# Dependence of the band gap of GeO2 (rutile) on biaxial strain in the (001) plane

Calculations with HSE06@PBE in GPAW 26.7.0 locate the biaxial strain in the (001) plane that brings the band gap of GeO2 (rutile) to 3.550 eV, within 0.020 eV. Before these calculations, the structures were relaxed with PBEsol. Results are available solely for -1.2, 0, +1.2 and +2.4 %.

The search starts at 0 %, with 3.420 eV.

As the value is too low and the trend unknown, a second run at -1.2 % yields 3.561 eV.

As this lies within the tolerance, no further runs are needed. The search took two runs.

Interpolation between the runs places the exact value of 3.550 eV at about -1.11 %.